**BiS2 (C2/m): dependence of the band gap on biaxial strain in the (001) plane**

The aim is to find the biaxial strain in the (001) plane at which the band gap of BiS2 (C2/m) equals 1.01 eV to within 0.01 eV. Calculations were performed with PBE+D3(BJ) in GPAW 26.7.0. Calculations are available only at -2, -1, 0, +1 and +2 %.

The initial calculation at 0 % yields 0.99 eV. This is below the target. A single run does not show which direction to take, so a second run was made at -1 %, giving 0.95 eV. The previous change moved the value away from the target. A run on the opposite side, at +1 %, gives 1.02 eV. The result agrees with the target of 1.01 eV within the tolerance, so no further runs were made. The setting that would give exactly 1.01 eV, interpolated between the runs, is about +0.67 %.